**Searching crystals of three elements for a wanted band gap**

Among 9 crystals of three elements, I'm looking for one whose band gap comes to 4.41 eV, within 0.20 eV. Method: PBE in GPAW, one candidate per run. Earlier calculations give the mean nearest-neighbour distance of every candidate, listed below.

```
candidate     structure  mean nearest-neighbour distance (Å)
Ca2NCl            P-3m1                                2.589
SiGeO4              I-4                                1.668
ZnCu2O4        I4_1/amd                                1.882
KNbSe3              R3m                                2.646
Cs2Ba3Sr3           R3m                                4.406
Pt4SiGe3             Pm                                2.451
Zr3HfSi4             Pm                                2.606
PtMoSi     half-Heusler                                2.565
KClO4             F-43m                                1.763
```

Earlier results for crystals of three elements show that those with a larger mean nearest-neighbour distance mostly have a smaller band gap. That guides which candidate to try. The first run is for Cs2Ba3Sr3: 0.00 eV. Too low. Going to a smaller mean nearest-neighbour distance, I picked Zr3HfSi4 (2.606 Å), which gives 0.00 eV. That's too low, so next is a crystal with a smaller mean nearest-neighbour distance: SiGeO4, at 1.668 Å. It gives 4.49 eV. So this crystal is the one, and no further candidates need checking.